We want to find the biaxial strain in the (100) plane at which VPtTe4 (P2/m) attains a density of 8.716 g/cm³, to within 0.020 g/cm³. This is done with a series of calculations using PBE+D3(BJ) in GPAW. A run is possible at each of -3, -1.5, 0, +1.5 and +3 %, and these are the only settings we can use.

We begin at 0 %, where the calculation yields 8.529 g/cm³. The result up to this point is too low. It is known that stretching a crystal usually lowers its density, so the setting has to be shifted accordingly, and with -3 % the calculation gives 8.713 g/cm³. The result is close enough to the target value of 8.716 g/cm³ to fall within the tolerance, and the search is complete after two runs.